We look for the biaxial strain in the (001) plane at which VWO4 (Cmmm) has an in-plane stress of -11.8 GPa, within 1.0 GPa, using LDA in VASP 6.6.1. The set of possible settings is limited to -2, -1, +1 and +2 %.

Our first run is at +2 %. It yields 11.0 GPa. The current result is too high. We know that more stretching needs more tensile stress, so we move to +1 %, and the value there is 5.6 GPa.

From the last two runs, a linear estimate places the target at about -2.2 %. At -2 %, the nearest available setting, we obtain -11.1 GPa. This is within the tolerance, so the search ends here.